Matching a wanted longitudinal speed of sound across crystals of space group P2_1/m

Which of 12 crystals of space group P2_1/m has a longitudinal speed of sound of 6.46 km/s, within 0.10 km/s? We calculate the longitudinal speed of sound for one candidate at a time, with MACE-MPA-0 in MACE.

Earlier calculations give the mean nearest-neighbour distance of each candidate. The table lists them.

```
candidate   mean nearest-neighbour distance (Å)
Ge2SnN4                                    1.88
CuAg                                       2.62
ZrHfCoP                                    2.49
Ni2SiGe                                    2.31
NiPdGe2                                    2.42
Ti2Ni2SiGe                                 2.42
HfTiSiGe                                   2.58
Na5InGe2                                   2.90
PtIrSi2                                    2.43
PdPtSi2                                    2.44
ZrHfPdP                                    2.58
Re2SbS2                                    2.43
```

Among crystals of space group P2_1/m, a larger mean nearest-neighbour distance mostly goes with a lower longitudinal speed of sound, as earlier results show. This guides our next pick. The search begins with HfTiSiGe, at a longitudinal speed of sound of 5.70 km/s. We need a higher value, so we move to a smaller mean nearest-neighbour distance. NiPdGe2 has 2.42 Å and gives 4.48 km/s. The rule of thumb fails for NiPdGe2. Its value moves the wrong way. The mean nearest-neighbour distance explains only part of the trend. The search continues. We need a higher value, so we move to a smaller mean nearest-neighbour distance. Ge2SnN4 has 1.88 Å and gives 6.49 km/s. This is within the tolerance of the target, and the search stops after three runs.